The search covers 10 films with (001) faces for a maximum atomic spin moment of 0.83 μB, within 0.08 μB. Each candidate is run separately with vdW-DF-cx in SIESTA. Relaxation of the structures was done earlier with PBEsol, not with the method used here.

The table lists the density of states near the Fermi level of each candidate, as known from earlier calculations.

```
candidate     crystal structure                    film  DOS within 0.2 eV of the Fermi level (states/eV per atom)
FeCo3(001)                    –  8 Å, Fe at the surface                                                      1.104
NiCu(001)                  C2/m                   8.5 Å                                                      1.244
AlCo3(001)                    –  8 Å, Al at the surface                                                      1.210
VO2(001)               P4_2/mnm                   7.0 Å                                                      0.457
Ni2Pt(001)                 P2/m                  12.5 Å                                                      1.678
Co(001)                     fcc                   8.8 Å                                                      1.202
Co3Cu(001)                    –  8 Å, Cu at the surface                                                      1.129
Nb4CrN5(001)             I4/mmm                  11.0 Å                                                      0.490
NiPd3(001)                 C2/c                   8.8 Å                                                      1.716
FeCo2(001)                 Cmcm                   8.1 Å                                                      1.081
```

The choice is guided by earlier results for films with (001) faces: a higher density of states near the Fermi level has mostly come with a smaller maximum atomic spin moment.

First candidate: Nb4CrN5(001), with a maximum atomic spin moment of 2.61 μB.

The result is too high. Next comes AlCo3(001), whose density of states near the Fermi level is higher (1.210 states/eV per atom). It gives 1.48 μB.

From the last two results, a straight line points to a density of states near the Fermi level near 1.624 states/eV per atom. Ni2Pt(001) is nearest among those left, with 1.678 states/eV per atom, and gives 0.79 μB.

With this result the search has found its crystal, after three runs.